The aim is to find which of 13 crystals of space group I-4m2 that contain tin has a mean nearest-neighbour distance of 2.65 Å, within 0.04 Å. The mean nearest-neighbour distance is calculated for one candidate at a time, with PBEsol in the unnamed plane-wave code. The candidates and their known mean atomic masses are listed below.

```
candidate  mean atomic mass (u)
Ge4Sn                        82
SnSb                        120
Sn4Pb                       136
GeSn                         96
InSn                        117
V2Ge2SnC                     63
CuAg2Sn                      99
Si4SnC5                      29
Si2GeSnC2                    45
Hf2SiSnO8                    53
SnC                          65
TiSnO4                       38
Si2Ge2SnC                    55
```

Within crystals of space group I-4m2 that contain tin, earlier results show a trend. Those whose mean atomic mass is higher mostly have a mean nearest-neighbour distance that is larger. This trend guides which candidate is taken next.

The search starts with SnC, which gives 2.07 Å.

Since the result is too low, InSn is chosen next for its higher mean atomic mass of 117 u. It yields 3.01 Å.

A straight line through the last two results puts the target at a mean atomic mass of about 97 u. Of the crystals left, GeSn comes nearest (96 u) and gives 2.83 Å.

Line through the last two results: mean atomic mass ≈ 75 u. Nearest candidate left is Ge4Sn at 82 u. It gives 2.52 Å.

The search ended after four runs without a match. The results so far and the rule that guided the search place the wanted crystal at a mean atomic mass between 82 u and 96 u. None of the untried candidates has a mean atomic mass in that interval. The closest result was that of Ge4Sn, at 2.52 Å.